Matching a target mean nearest-neighbour distance within crystals of space group P2/m

We calculate the mean nearest-neighbour distance of 14 crystals of space group P2/m one by one with PBE in CP2K 2026.2 until one reaches 2.74 Å within 0.05 Å.

Each candidate comes with a known mean atomic mass, listed below.

| candidate | mean atomic mass (u) |
|---|---|
| YAl2InN4 | 39.2 |
| YSc2InN4 | 43.7 |
| Pb2TeSe | 155.2 |
| NiCuSe2S2 | 57.4 |
| TlCu7O4 | 59.4 |
| HfTiTaNbN4 | 69.5 |
| V2PNO | 32.6 |
| CsK3Cd4Sb4 | 98.9 |
| ZrGe3O8 | 36.4 |
| Ti2CoMo | 62.7 |
| Ta3WN4 | 97.8 |
| MgCuF3 | 29.0 |
| Nb2S5 | 49.4 |
| Ti3NbAl6Ni2 | 43.0 |

The search relies on earlier results for crystals of space group P2/m, in which a higher mean atomic mass mostly comes with a larger mean nearest-neighbour distance.

First we calculate ZrGe3O8 and obtain 1.95 Å.

To bring the value up, we take CsK3Cd4Sb4, a crystal with a higher mean atomic mass of 98.9 u. The result is 3.17 Å.

By linear estimate from the last two results, the target lies near a mean atomic mass of 76.9 u. The closest remaining candidate, HfTiTaNbN4 at 69.5 u, gives 2.19 Å.

A linear estimate from the last two results suggests a mean atomic mass of roughly 86.0 u. The closest remaining candidate is Ta3WN4, with 97.8 u, whose calculation yielded 2.22 Å.

This report ends the search with no match. The results and the search rule narrow the mean atomic mass of the wanted crystal to a range from 97.8 u to 98.9 u. The candidates we have not yet tried all lie outside that range. Of the results we have, CsK3Cd4Sb4's 3.17 Å comes closest.